The task is to find, among 13 crystals of space group P3m1, a crystal whose volume per atom is 35.049 Å³ within 0.900 Å³. Each candidate is calculated in turn with RPBE, using VASP.

The mean atomic mass of each candidate is already known and is given in the table below.

```
candidate    mean atomic mass (u)
AlBSbP                         48
B2PN                           17
Ta3VC2                        103
HgPbSe2                       141
TiMoN                          53
Zn2CdO3                        49
Cd2TeSe                       108
GaInAsP                        73
GaInBiP                       106
Ni2Pt2MoSi4                    80
CdGeAsN                        68
GaBSbP                         58
GaInSbP                        84
```

We are guided by earlier results for crystals of space group P3m1: within this group, a higher mean atomic mass mostly goes with a larger volume per atom. Take GaBSbP first. Its calculated volume per atom is 20.113 Å³. The target has not been reached, and so the next choice is Cd2TeSe, with a higher mean atomic mass (108 u). This gives 34.559 Å³. This crystal is therefore the one we wanted, found after two runs.